We calculate the Young's modulus of 12 crystals of space group Imm2 one after another, with PBEsol in VASP, until one lands within 7.00 GPa of 115.23 GPa.

Earlier calculations give the volume per atom of each candidate:

```
candidate     volume per atom (Å³)
AlIn2Sb3                    32.706
Ga2Se2S                     23.456
Na5LiS3                     21.738
AlGa2As2P                   21.881
AlIn2P3                     23.570
Zn3CdHgSe5                  24.739
Al2B3As2P3                  15.642
In3Sb2P                     31.272
Hf4NbC3N2                   11.636
AuSi2P3                     18.916
AlGa2AsN2                   14.215
MgZnAl2Ga2O8                 9.964
```

In crystals of space group Imm2, a larger volume per atom usually comes with a lower Young's modulus, according to earlier results. The search relies on this.

1. The first candidate is Na5LiS3, with a Young's modulus of 38.11 GPa.
2. That is too low, so the next candidate has a smaller volume per atom: AuSi2P3, at 18.916 Å³. It gives 120.20 GPa.

This crystal meets the target of 115.23 GPa. The search ends after two runs.